This page records a search for the pressure that gives Pb5Te2SeS2 (I4mm) a change in volume per atom of -4.03 %, within 0.20 %. All runs were made with PET-MAD-S 1.6 in UPET 0.3.1. No settings other than 0.5, 1, 1.5 and 2 GPa are accessible for the runs.

A starting run at 2 GPa yields -5.19 %. Too low a value was returned by the first run, made at an extreme setting. This left settings on a single side, of which 1.5 GPa was taken next. It gave -4.02 %. With this, the target of -4.03 % is met within the tolerance, and the search is ended. By interpolation between runs, the exact value of -4.03 % corresponds to about 1.504 GPa.